To find the strain along [100] under uniaxial stress that brings the mean nearest-neighbour distance of Ta2Nb2AsP3 (Pmm2) to 2.5336 Å (tolerance 0.0009 Å), we ran a series of r2SCAN calculations in VASP. Only the settings -2.4, -1.2, 0, +1.2 and +2.4 % are accessible in the present set of runs.

A first calculation at +1.2 % results in 2.5464 Å. At this stage the result was too high. It is known that stretching a crystal usually moves its atoms apart, so 0 % was chosen next, giving 2.5424 Å. A straight line through the last two runs reaches the target at about −2.6 %. The nearest available setting, −2.4 %, gives 2.5335 Å. No further settings were tried, as this value falls within the tolerance. The search thus required three runs.